**Setting the volume per atom of Al (fcc) by adjusting the pressure**

Question: at which pressure does the volume per atom of Al (fcc) reach 15.575 Å³, within 0.090 Å³? Calculations with PBEsol in ABINIT answer it. Runs are possible only at 0, 3, 6, 9 and 12 GPa.

The search starts at 0 GPa, which gives 16.147 Å³. Because pressure lowers the volume per atom, a value that is too high points to 6 GPa as the next setting. It gives 15.170 Å³. A straight line through the two latest runs hits the target at about 3.5 GPa. At 3 GPa, the nearest available setting, the result is 15.616 Å³. The result is within tolerance, which ends the search after three runs.